This problem asks for the pressure that brings the lattice parameter c of AlAgTe2 (I-42d) to 11.808 Å, within 0.020 Å. Each run is an HSE06 calculation in VASP 6.6.1. Calculations can be carried out only at the following settings: 0, 1.5, 3 and 4.5 GPa.

A first run is made at 0 GPa. It gives 12.100 Å. The result so far is too high, and since pressure usually shortens the lattice parameters, the setting 3 GPa is the appropriate next step. It gives 11.851 Å. The result moved toward the target without reaching it, so 4.5 GPa, further on, is tried next. The result is 11.740 Å. The search ends without a setting that reaches 11.808 Å within the tolerance. Between the neighbouring settings 3 GPa and 4.5 GPa the target is crossed, but neither result is close enough. Of the two, 3 GPa comes closest with 11.851 Å. Interpolating linearly gives about 3.6 GPa.